Calculations with PBEsol in GPAW 26.7.0, one candidate at a time, are used to find which of 14 films that contain arsenic has an electron affinity of 3.798 eV, within 0.050 eV.

The table below lists the band gap for each candidate, taken from earlier calculations.

| candidate | crystal structure | film | band gap (eV) |
|---|---|---|---|
| RuAs2(010) | Pnnm | 12.3 Å | 0.247 |
| Cd2AsCl(11-20) | R3m | 4.4 Å | 1.870 |
| AlIn2As3(100) | I-4m2 | 10.5 Å | 0.681 |
| AlIn2Sb2As(010) | Imm2 | 6.6 Å | 0.180 |
| Al4AsP3(010) | Cm | 7.8 Å | 1.219 |
| ZnGeAsP(11-20) | R3m | 7.8 Å | 0.363 |
| BaAgAs(11-20) | P6_3/mmc | 4.6 Å | 0.812 |
| Ga2SbAs(11-20) | R3m | 4.2 Å | 1.216 |
| Al2SbAs(11-20) | R3m | 4.2 Å | 1.626 |
| Al3InBi3As(010) | Cm | 8.9 Å | 0.611 |
| Al5As3P2(010) | Cm | 5.9 Å | 0.270 |
| AlAs(11-20) | wurtzite | 16.2 Å | 1.455 |
| Al3In2AsP4(100) | Imm2 | 6.0 Å | 0.482 |
| In4AsP3(010) | Cm | 10.5 Å | 1.179 |

We can be guided by a trend seen before in films that contain arsenic: those with a larger band gap mostly have a smaller electron affinity. The first candidate is In4AsP3(010), and its electron affinity comes out as 4.046 eV. Since the value is too high, we look for a larger band gap. AlAs(11-20), at 1.455 eV, gives 3.893 eV. Drawing a straight line through the last two points, we expect the target near a band gap of 1.626 eV. The closest remaining candidate is Al2SbAs(11-20), at 1.626 eV, which yields 3.785 eV. This is the crystal we were looking for, so the search ends after three runs.